I want to find the pressure at which YS (rock salt) has a lattice parameter a of 5.439 Å, to within 0.001 Å. The runs use PET-OMAD-S in UPET 0.3.1. The setup allows runs at 0, 0.5, 1 and 1.5 GPa, with no settings in between or beyond these.

At 0 GPa the result is 5.458 Å. So far the result is too high. It is known that pressure usually shortens the lattice parameters. That points to 1 GPa as the next setting, and it gives 5.439 Å. This meets the target of 5.439 Å within the tolerance, which ends the search.